Searching point defects in crystals that contain yttrium for a target defect formation energy

The task is to find which of 13 point defects in crystals that contain yttrium has a defect formation energy of 13.85 eV, within 0.40 eV. We calculate the defect formation energy for one candidate at a time with PBEsol in VASP.

We start from the outward shift of the neighbours of each candidate, which earlier calculations provide. The table shows the values.

```json
[
  {"candidate": "YInO3", "crystal structure": "R32", "defect": "Y vacancy, cell of 29 atoms", "mean outward shift of neighbours (Å)": 0.18},
  {"candidate": "YV2InO8", "crystal structure": "I-4", "defect": "V vacancy (site 1 of 2), cell of 23 atoms", "mean outward shift of neighbours (Å)": 0.33},
  {"candidate": "Y2Al3N5", "crystal structure": "R-3m", "defect": "Y vacancy, cell of 39 atoms", "mean outward shift of neighbours (Å)": 0.08},
  {"candidate": "YTaCu2Si4", "crystal structure": "P4mm", "defect": "Cu-on-Ta antisite, cell of 32 atoms", "mean outward shift of neighbours (Å)": -0.03},
  {"candidate": "YAl4GaN6", "crystal structure": "Cm", "defect": "N vacancy (site 1 of 6), cell of 35 atoms", "mean outward shift of neighbours (Å)": -0.11},
  {"candidate": "YSc3InN5", "crystal structure": "Cm", "defect": "N vacancy (next to 4 Sc and 2 Y), cell of 29 atoms", "mean outward shift of neighbours (Å)": 0.09},
  {"candidate": "LaYNb2O8", "crystal structure": "C2", "defect": "La-on-Nb antisite (site 1 of 2), cell of 24 atoms", "mean outward shift of neighbours (Å)": 0.39},
  {"candidate": "Y3SiF5", "crystal structure": "P-62m", "defect": "F vacancy (2-fold site), cell of 26 atoms", "mean outward shift of neighbours (Å)": 0.11},
  {"candidate": "YSc2In3N6", "crystal structure": "P3m1", "defect": "In vacancy (site 1 of 3), cell of 35 atoms", "mean outward shift of neighbours (Å)": 0.16},
  {"candidate": "Y2GaN3", "crystal structure": "P3m1", "defect": "Y vacancy (site 1 of 4), cell of 35 atoms", "mean outward shift of neighbours (Å)": 0.43},
  {"candidate": "YRu2Si2", "crystal structure": "I4/mmm", "defect": "Y vacancy, cell of 24 atoms", "mean outward shift of neighbours (Å)": 0.00},
  {"candidate": "LiYS2", "crystal structure": "R-3m", "defect": "S vacancy, cell of 27 atoms", "mean outward shift of neighbours (Å)": 0.06},
  {"candidate": "Y2TeO6", "crystal structure": "R-3", "defect": "Y vacancy, cell of 35 atoms", "mean outward shift of neighbours (Å)": 0.27}
]
```

We can use a trend from earlier results here. For point defects in crystals that contain yttrium, those with a larger outward shift of the neighbours mostly also have a higher defect formation energy. The search begins with the Y vacancy in Y2Al3N5. Its defect formation energy is 7.23 eV. The value is below the target, so we go to a larger outward shift of the neighbours. The Y vacancy in Y2TeO6, with 0.27 Å, gives 13.78 eV. That matches the target within the tolerance, and the search ends with this crystal.